This part of the data set looks for a crystal among 10 crystals of space group C222 whose band gap is 2.341 eV, to within 0.200 eV. Candidates are calculated one after the other with PBE in GPAW. The calculations start from crystal structures that had previously been relaxed with PBEsol.

Before any calculation of the target property, the mean atomic mass of every candidate was already available, as listed below.

| candidate | mean atomic mass (u) |
|---|---|
| PdPtPb8 | 195.9 |
| HfTi3O8 | 37.5 |
| TiNbSi3Ge | 49.6 |
| Ge2SnO6 | 40.0 |
| Ge2BiSb3Te8 | 124.3 |
| Ge2BiSb3S8 | 69.7 |
| ZrHf3O8 | 62.9 |
| ZrTi3O8 | 30.2 |
| Ge2BiSb3Se8 | 96.5 |
| Hf2GeO6 | 58.4 |

Among crystals of space group C222, earlier results indicate that a higher mean atomic mass mostly goes with a smaller band gap, so the search was steered by the mean atomic mass of each candidate.

1. Calculating TiNbSi3Ge first yields a band gap of 0.000 eV.
2. Being below the target, this calls for a lower mean atomic mass. The next candidate is therefore ZrTi3O8, whose mean atomic mass of 30.2 u leads to 2.308 eV.

With this the search ended, since this crystal meets the target of 2.341 eV, after two runs in total.